At which strain along [010] under uniaxial stress does the minimum direct gap of BiSCl (Pnma) reach 1.96 eV, within 0.01 eV? PBE+D3(BJ) calculations in VASP are used to find out. The accessible settings are limited to -4.5, -3, -1.5 and 0 %.

A first calculation at -4.5 % returns 2.11 eV. Since the first run, at the extreme setting, came out too high, the search can only move in one direction. -3 % comes next and gives 2.04 eV. A straight line through the two latest results crosses the target at roughly -1.3 %. With -1.5 % as the nearest available setting, the run gives 1.96 eV. The tolerance is met, and the search concludes.

The runs, in the order in which they were made:

| strain (%) | minimum direct gap (eV) |
|---|---|
| -4.5 | 2.11 |
| -3 | 2.04 |
| -1.5 | 1.96 |